### A screen of point defects in crystals that contain gallium for a chosen substitution energy

The task was to find a crystal with a substitution energy of 1.74 eV, within 0.20 eV, among 9 point defects in crystals that contain gallium. Calculations used r2SCAN in the unnamed code, one crystal after another. The table shows the distance to the site's neighbours of the candidates, as found in earlier calculations.

| candidate | crystal structure | defect | mean distance to neighbours (Å) |
|---|---|---|---|
| AlGa2AsP2 | P3m1 | Si-doped, cell of 24 atoms | 2.40 |
| Ta2GaC | P6_3/mmc | Ge-doped, cell of 32 atoms | 2.39 |
| Ga7Sb6As | R3m | Sn-doped, cell of 42 atoms | 2.61 |
| Ga3InP4 | Amm2 | Te-doped, cell of 32 atoms | 2.72 |
| ThGaIr | P-62m | Ag-doped, cell of 27 atoms | 3.01 |
| GaFeCo2 | Heusler | Ge-doped, cell of 32 atoms | 2.44 |
| YGaO3 | Pnma | Ge-doped, cell of 40 atoms | 2.02 |
| GaIn3Te4 | I-42m | Al-doped, cell of 32 atoms | 2.65 |
| AlGa2In3N6 | Cm | Hg-doped, cell of 36 atoms | 2.25 |

We relied on a trend seen in point defects in crystals that contain gallium. Where the distance to the site's neighbours was larger, the substitution energy was mostly lower. The next candidate was picked on that basis.

First came Ge-doped Ta2GaC. Its substitution energy was 5.01 eV. That was too high. So a crystal with a larger distance to the site's neighbours came next: Ag-doped ThGaIr, with 3.01 Å. It gave 1.84 eV. With 1.84 eV, Ag-doped ThGaIr was close enough to 1.74 eV. The search used two runs.